## Finding a crystal with a chosen volume per atom among crystals that contain lutetium

Which of these 13 crystals that contain lutetium has a volume per atom of 10.37 Å³, within 0.40 Å³? We calculate the volume per atom for one candidate at a time, using SevenNet-l3i5 in SevenNet. The mean atomic mass is already known for every candidate. Here it is:

| candidate | mean atomic mass (u) |
|---|---|
| Lu3In2P5 (C2/m) | 90.94 |
| LuScTi2O6 (P-3m1) | 41.17 |
| LuNi4P2 (P4_2/mnm) | 67.38 |
| CsLuTi2O6 (Amm2) | 49.96 |
| Na3CaLuSe4 (P-43m) | 66.66 |
| LuYRu6C4 (P6/mmm) | 76.53 |
| LaLuAl2O6 (I-42m) | 46.38 |
| LuS2 (P4/nmm) | 79.70 |
| LuTa2AlO8 (P2) | 57.65 |
| LuAlIn2O6 (R3) | 52.76 |
| LuVMo2 (P2/m) | 104.45 |
| LaLuAl2O6 (Fm-3m) | 46.38 |
| Lu3AlO6 (Pm) | 64.79 |

For crystals that contain lutetium, a higher mean atomic mass mostly goes with a larger volume per atom, as earlier results show. That helps us decide which candidate to try.

For Na3CaLuSe4, the first one we try, the volume per atom is 30.67 Å³. We are above the target, which points to a lower mean atomic mass. The next candidate is LaLuAl2O6 (I-42m), with a mean atomic mass of 46.38 u, and it gives 10.58 Å³. That is the crystal we wanted. The search ends here.